# Candidates among crystals of space group Imm2 that contain nitrogen for a specified formation energy

Using PET-OMAD-S in UPET, I calculate the formation energy of one candidate at a time, looking among 14 crystals of space group Imm2 that contain nitrogen for a value of −1.37 eV/atom within 0.05 eV/atom. For each candidate, the volume per atom is already known from earlier calculations:

```json
[
  {"candidate": "Ga3In2As3N2", "volume per atom (Å³)": 19.4},
  {"candidate": "LaSc3InN5", "volume per atom (Å³)": 12.8},
  {"candidate": "HfTi2CN2", "volume per atom (Å³)": 10.3},
  {"candidate": "W5MoN6", "volume per atom (Å³)": 10.1},
  {"candidate": "Al2GaSb2N", "volume per atom (Å³)": 21.4},
  {"candidate": "Ga2InN3", "volume per atom (Å³)": 12.6},
  {"candidate": "ZrTaNbN3", "volume per atom (Å³)": 10.9},
  {"candidate": "Ga3PN2", "volume per atom (Å³)": 13.8},
  {"candidate": "Ta2NbN3", "volume per atom (Å³)": 10.6},
  {"candidate": "YSc2In3N6", "volume per atom (Å³)": 12.4},
  {"candidate": "Ti2WMoCN", "volume per atom (Å³)": 12.2},
  {"candidate": "Al5P4N", "volume per atom (Å³)": 18.0},
  {"candidate": "TiMo3CN", "volume per atom (Å³)": 11.9},
  {"candidate": "Ga3AsPN", "volume per atom (Å³)": 17.6}
]
```

Guide for the choice: in earlier results for crystals of space group Imm2 that contain nitrogen, crystals with a larger volume per atom have mostly had a higher formation energy.

My first run is for Al2GaSb2N. The formation energy is −0.20 eV/atom. The result is above the target. Next is LaSc3InN5, whose volume per atom is smaller at 12.8 Å³. It gives −1.35 eV/atom. This meets the target: LaSc3InN5, with −1.35 eV/atom. I needed two runs.